At which biaxial strain in its plane does Mg4I5Br3 (single layer) have an ionisation energy of 6.745 eV, within 0.020 eV? The calculations below, done with PBE in GPAW, answer this. We can only run the calculations at 0, +1.5, +3 and +4.5 %.

Starting at 0 % gives 6.520 eV. With the first run at the limit of the range giving a value that was too low, every remaining setting lies on one side of it. Next in line was +1.5 %, which gave 6.633 eV. From a straight line through the last two points, the target falls at about +3.0 %. At +3 %, the nearest setting, the result is 6.733 eV. The result is within the tolerance. The search is finished after three runs.